Finding the wanted band gap among crystals that contain cadmium

The task is to find, among 11 crystals that contain cadmium, one whose band gap is 0.92 eV, within 0.04 eV. I calculate candidates one by one with PBE in FLEUR MaX-R8.1.

Here is the known mean atomic mass of every candidate.

```
candidate           mean atomic mass (u)
MgCd2Se3 (P3m1)                       81
CdAu2Pt2Ge (P-6m2)                   162
Cd3Hg2Te5 (R3m)                      138
ZnCd3 (Cu3Au type)                   101
Sr2Cd5Pt5 (P-6m2)                    143
Cd2SeS (P3m1)                         84
CdS (wurtzite)                        72
MgCd3S4 (P3m1)                        61
Cd4TeSe3 (P-43m)                     102
ZrCdSeC (P3m1)                        74
CdHgTeSe (R3m)                       130
```

For crystals that contain cadmium, earlier results show the band gap mostly falling as the mean atomic mass rises. I use this to pick the next candidate. I start with Cd3Hg2Te5, which gives 0.00 eV. That is too low, so I take a crystal with a lower mean atomic mass next: MgCd2Se3, whose mean atomic mass is 81 u. It gives 0.95 eV. This lies within the tolerance, so the search ends with this crystal after two runs.